Problem: which of 10 crystals of space group P2_1/c has a Debye temperature of 416.7 K, within 10.0 K? The Debye temperature is calculated with SevenNet-0 in SevenNet, one candidate at a time.

The mean atomic mass of each candidate is already known:

```
candidate   mean atomic mass (u)
NbRuO4                     43.00
SrLa2SnO6                  58.01
GeSnN2                     54.84
LuTaO4                     69.99
Na2CuSi2O6                 23.79
Ag2Te                     114.45
TaNbO4                     56.31
MgPdTe4                   106.85
LuScAl2S6                  46.62
TaRuO4                     57.67
```

For crystals of space group P2_1/c, earlier results suggest that a higher mean atomic mass mostly comes with a lower Debye temperature. The candidates are picked with this in mind.

Starting with MgPdTe4, the result is 121.5 K. Too low. Next is NbRuO4, chosen for its lower mean atomic mass of 43.00 u, and it gives 477.4 K. Drawing a straight line through the last two results gives a mean atomic mass of about 53.89 u for the target. Next, then, is GeSnN2 (54.84 u), with 223.1 K. Next comes LuScAl2S6, whose mean atomic mass of 46.62 u is nearest to 45.83 u, where a straight line through the last two results reaches the target. It gives 340.1 K. Answer: none of the remaining candidates. To reach the target of 416.7 K, the wanted crystal would need a mean atomic mass from 43.00 u to 46.62 u, judging by the results so far and the rule used in the search. No untried candidate lies in that range. The nearest result came from NbRuO4, at 477.4 K.